Finding the strain along [111] under uniaxial stress at which InP (zinc blende) reaches a target uniaxial stress

The uniaxial stress of InP (zinc blende) is to be brought to −1.49 GPa, within 0.20 GPa, by choosing the strain along [111] under uniaxial stress. The calculations use LAMMPS with Vashishta. Calculations can be done at -2, -1, +1 and +2 % and at no other setting.

A first calculation at +1 % yields 0.96 GPa.
It is known that more stretching needs more tensile stress. With the current value too high, the search continues at −2 %, which yields −1.84 GPa.
Since the target falls between the results at −2 % and +1 %, a run at −1 %, which lies between the two, comes next and gives −0.94 GPa.
The search ends without a setting within the tolerance. Between −2 % and −1 %, which are adjacent, the result crosses −1.49 GPa, and −2 % comes closest with −1.84 GPa. Interpolating linearly between them gives roughly −1.6 %.